### Search for a target elastic constant C11 among crystals of space group P-6m2

Which of 14 crystals of space group P-6m2 has an elastic constant C11 of 314.71 GPa, to within 20.00 GPa? The elastic constant C11 is obtained candidate by candidate from PET-OMAD-S calculations in UPET 0.3.1. Each candidate's formation energy has been determined in earlier calculations. The values are as follows.

```
candidate   formation energy (eV/atom)
HfNbC2                          −0.219
Ti3MoN4                         −1.498
ZrHfNb2N4                       −1.628
LuMg6Hf                          0.081
Nb4PC2S                         −0.909
Hf2NbMoN4                       −1.346
Lu2Sc2Si3                       −0.336
Cd3Si3B2C2                       0.733
Pd2BiAs                         −0.261
La2Sc2Si3                       −0.348
VW3N4                           −0.616
MgCdAsCl                        −0.665
Zr3MoN4                         −1.519
Hf3MoN4                         −1.489
```

Earlier results for crystals of space group P-6m2 show that those with a higher formation energy mostly have a lower elastic constant C11. This trend guides the choice of candidates.

1. The search begins with Zr3MoN4, whose elastic constant C11 comes out as 426.62 GPa.
2. As the result exceeds the target, the next candidate has a higher formation energy. This is Nb4PC2S, at −0.909 eV/atom, which gives 325.41 GPa.

This crystal is therefore the one sought, and the search ends.